At which strain along [001] under uniaxial stress does the mean nearest-neighbour distance of Sr2ZrRuO6 (C2/m) come to 2.112 Å, within 0.001 Å? Calculations with PBE in VASP 6.6.1 answer this. Only the settings -2.4, -1.6, -0.8 and 0 % can be used for the calculations.

Starting at 0 %, the calculation gives 2.125 Å. So far the result is too high. It is known that stretching a crystal usually moves its atoms apart, and this points to −0.8 % as the next setting. That run gives 2.120 Å.

From the last two runs, a linear estimate places the target near −2.08 %. The run at −2.4 %, the nearest available setting, gives 2.112 Å. With this result inside the tolerance, the search for 2.112 Å is complete after three runs.